Using PBE in VASP, I look for the biaxial strain in the (110) plane at which the maximum zone-centre phonon frequency without LO shift of HfO2 (P4_2/nmc) equals 687.6 cm⁻¹, within 1.0 cm⁻¹. You can choose among -3, -2, -1 and 0 %, since these are the settings at which runs can be done.

Starting at −2 %, I obtain 675.7 cm⁻¹. The value is below the target. With a single run I cannot tell the direction, so I try 0 % next and get 658.6 cm⁻¹.

A straight line through the last two runs reaches the target at about −3.4 %. The nearest setting available is −3 %, and it gives 688.3 cm⁻¹. The result lies within the tolerance, so I am done after three runs.